The question addressed was at which pressure the lattice parameter b of In3Cu5O4 (Cm) attains 5.945 Å, within 0.010 Å. It was answered by PBEsol calculations performed with VASP 6.6.1. Calculations can be performed only at the following settings: 0, 1.5, 3, 4.5 and 6 GPa.

The search was started at 4.5 GPa. The result was 5.992 Å.

A value that is too high has been obtained up to this point. Since pressure usually shortens the lattice parameters, the setting 6 GPa is selected next, and the result is 5.948 Å.

The tolerance is met, and the search is concluded with two runs in total.